The task here is to find the biaxial strain in the (001) plane that brings the density of Ba2TaFeO6 (P4/mmm) to 7.82 g/cm³, with a tolerance of 0.01 g/cm³. The answer comes from calculations with PBEsol using VASP 6.6.1. Calculations are available only at the following settings: -1.6, -0.8, 0, +0.8 and +1.6 %.

A first run at 0 % yields 7.69 g/cm³. The value so far is too low. Since stretching a crystal usually lowers its density, the next setting should lie on the side this indicates, so we try -1.6 %. It gives 7.81 g/cm³. With this, the target of 7.82 g/cm³ is met within the tolerance, and the search is complete.